Which of the crystals that contain indium reaches the target volume per atom

Using vdW-DF-C09 in SIESTA 5.4.2, we calculate the volume per atom of 13 crystals that contain indium one by one until one reaches 23.85 Å³ within 0.90 Å³. The known mean atomic mass of all candidates appears in the table below.

```
candidate           mean atomic mass (u)
In2SbN (P-4m2)                     91.35
Al2GaInN4 (Pmm2)                   36.82
InSe (I4/mcm)                      96.90
In2O3 (P3_121)                     55.53
Ga5InN6 (Cm)                       45.62
Al3InAs4 (P-43m)                   61.93
InSbTe3 (R3m)                     123.88
InN (wurtzite)                     64.41
InSb (zinc blende)                118.29
GaIn7GeSe7 (P3m1)                  93.68
YIn2N3 (Immm)                      60.09
Ba3Al2In2 (Immm)                   99.37
GaIn4Sb2As3 (R3m)                  99.73
```

The search draws on earlier results for crystals that contain indium, in which the volume per atom is mostly larger where the mean atomic mass is higher.

1. Our first calculation, on Al2GaInN4, returns 12.57 Å³.
2. The result falls short of the target. We therefore pick InN, whose mean atomic mass is higher at 64.41 u, and obtain 15.99 Å³.
3. Since the value lies below the target, we choose a higher mean atomic mass and calculate In2SbN (91.35 u), which gives 24.34 Å³.

This crystal is the one the search looks for, so it ends here.